**Which of the crystals that contain iodine has the wanted density of states near the Fermi level**

There are 8 crystals that contain iodine to choose from. We want one whose density of states near the Fermi level is 0.29 states/eV per atom, to within 0.01 states/eV per atom. The density of states near the Fermi level is calculated for each candidate in turn, with VASP at the PBE+rVV10L level. The crystal structures were relaxed beforehand with PBE+D3(BJ). Known values of mean atomic mass for the candidates:

| candidate | structure | mean atomic mass (u) |
|---|---|---|
| Fe2AsI | P4mm | 78 |
| BiSbAs2I2 | P-6m2 | 122 |
| TaSbAs2I2 | P-6m2 | 118 |
| Ru2I3Br3 | Amm2 | 103 |
| YCI | C2/m | 76 |
| NbSbAs2I2 | P-6m2 | 103 |
| VSbAs2I2 | P-6m2 | 96 |
| SbAs2PI2 | P-6m2 | 93 |

Earlier results for crystals that contain iodine show a trend. Those with a higher mean atomic mass mostly have a higher density of states near the Fermi level. We use this to guide the choice.

For NbSbAs2I2, the first candidate, we get 0.64 states/eV per atom.

This is too high. So we pick a crystal with a lower mean atomic mass: YCI, at 76 u. It gives 0.28 states/eV per atom.

This crystal meets the target of 0.29 states/eV per atom within the tolerance. We stop here, after two runs.